Goal: one of 15 crystals that contain indium with an effective hole mass of 2.639 mₑ, within 0.070 mₑ. Candidates are calculated singly with PBEsol in VASP 6.6.1.

From earlier calculations I already have the band gap for every candidate:

```
candidate       structure  band gap (eV)
GaIn3P4             P-4m2           0.70
Al3InSn2O8             Cm           1.23
YGaIn2N4               Pm           0.65
YInN2            I4_1/amd           1.26
AlGaIn3P5              Cm           1.12
Al5In2Sb4AsP2          Cm           0.49
Sc2AlGa3In2N8        C2/m           0.97
Al2GaIn2N5             Cm           1.12
ZrHfInTlO6             Cm           2.70
Al5In3Sb2As2P4         Cm           0.54
Y4InN5               R-3m           0.64
AlInP2              I-42d           1.57
KInS2                R-3m           1.95
Al2In5N7               C2           0.54
AlInB2O6              R-3           4.05
```

I choose the next candidate using a trend seen earlier for crystals that contain indium: where the band gap is larger, the effective hole mass is mostly larger as well. First I calculate Al5In2Sb4AsP2 and get 0.267 mₑ. Since this falls short, the next candidate should have a larger band gap. I choose ZrHfInTlO6, at 2.70 eV, and get 1.797 mₑ. The straight line through the last two results crosses the target at a band gap near 3.92 eV. The nearest candidate still open is AlInB2O6, with 4.05 eV, and its result is 2.598 mₑ. That matches the target of 2.639 mₑ within the tolerance, and I stop after three runs.